Searching crystals that contain niobium for a target density of states near the Fermi level

This protocol describes a search through 10 crystals that contain niobium for a density of states near the Fermi level of 0.24 states/eV per atom, within 0.03 states/eV per atom. The candidates are calculated one by one with GPAW 26.7.0 at the PBEsol level.

For each candidate, the mean nearest-neighbour distance is known from previous calculations, as listed here.

| candidate | mean nearest-neighbour distance (Å) |
|---|---|
| NbCoB (P-62m) | 2.2607 |
| TaNb3N4 (P-6m2) | 2.1892 |
| NbSnO4 (Cmmm) | 2.0307 |
| Li4TiNb3 (Im-3m) | 2.6879 |
| TiTaNbC3 (P3m1) | 2.1915 |
| Ta2NbW3 (Cmm2) | 2.7394 |
| TaNbS5 (I4mm) | 2.3116 |
| HfNb2Si6 (C222) | 2.5911 |
| TaNbCo5Ru (Pmm2) | 2.5484 |
| Ta2Nb3C2N3 (Amm2) | 2.2211 |

Among crystals that contain niobium, a larger mean nearest-neighbour distance mostly goes with a higher density of states near the Fermi level, as earlier results show. We use this to choose which candidate to calculate.

1. The first calculation, for NbCoB, gives 0.87 states/eV per atom.
2. Too high. The next candidate should have a smaller mean nearest-neighbour distance, so we take NbSnO4, whose mean nearest-neighbour distance is 2.0307 Å. Result: 0.27 states/eV per atom.

This crystal is therefore the one we were looking for, and the search ends after two runs.